Finding the pressure that gives ScHO2 (Cmc2_1) the wanted lattice parameter b

I am searching for the pressure that brings the lattice parameter b of ScHO2 (Cmc2_1) to 12.5110 Å, within 0.0300 Å. Each run is a CHGNet 0.3.0+D3(BJ) calculation in the chgnet package. Runs are possible at 0, 2, 4 and 6 GPa and at no other setting.

At 0 GPa the result is 12.7680 Å. So far the result is too high. I know that pressure usually shortens the lattice parameters, so the next setting to try was 2 GPa. It gave 12.4991 Å. That matches 12.5110 Å within tolerance. Done. Exactly 12.5110 Å would come at about 1.91 GPa, interpolating between runs.